The aim is to find the biaxial strain in the (001) plane at which the mean nearest-neighbour distance of Zr2BrN2Cl (Pmm2) reaches 2.330 Å, within 0.001 Å. Calculations with PBE+D3(BJ) in GPAW answer this. Calculations could be carried out at -0.8, 0, +0.8 and +1.6 % and at no other settings.

We begin at 0 %. The result is 2.316 Å. The result so far is too low. It is known that stretching a crystal usually moves its atoms apart. The next run therefore uses +1.6 %. It gives 2.330 Å. The tolerance is met, and the search stops after two runs.